Among 10 crystals that contain magnesium, we looked for a crystal whose band gap came to 1.77 eV, to within 0.10 eV, running HSE06@PBE in GPAW for one candidate at a time. The geometries came from an earlier relaxation with PBE. The mean atomic mass of every candidate was already known and was listed as follows.

| candidate | mean atomic mass (u) |
|---|---|
| Mg3PbTe2Se2 (Pm) | 86.7 |
| MgZn3S4 (Pmm2) | 43.6 |
| MgZrTa2O8 (Cm) | 50.5 |
| MgTa2O6 (P4_2/mnm) | 53.6 |
| Mg3Al2N4 (C2/c) | 20.3 |
| Mg2SeS (R3m) | 39.9 |
| CaMgPI (R3m) | 55.6 |
| MgZnCd2Te4 (Aem2) | 103.1 |
| Mg2GaIn3O8 (R-3m) | 42.2 |
| Mg4Cd2Te3Se2S (Cm) | 74.6 |

Earlier results for crystals that contain magnesium showed that those with a higher mean atomic mass mostly had a smaller band gap. We used that to guide the choice.

Our first calculation was for Mg2GaIn3O8 and gave a band gap of 3.32 eV.

Since the result was above the target, we moved to a higher mean atomic mass and took Mg4Cd2Te3Se2S (74.6 u), which gave 1.88 eV.

Going by a straight line through the two latest results, we wanted a mean atomic mass near 77.1 u. That pointed to Mg3PbTe2Se2, with 86.7 u, which gave 1.98 eV.

Against the rule, Mg3PbTe2Se2 ended up further from the target, a reminder that mean atomic mass was not everything. We carried on. With the result above the target, we chose MgZnCd2Te4, which had a higher mean atomic mass at 103.1 u, and got 1.79 eV.

That matched 1.77 eV, which made this the crystal we had been after.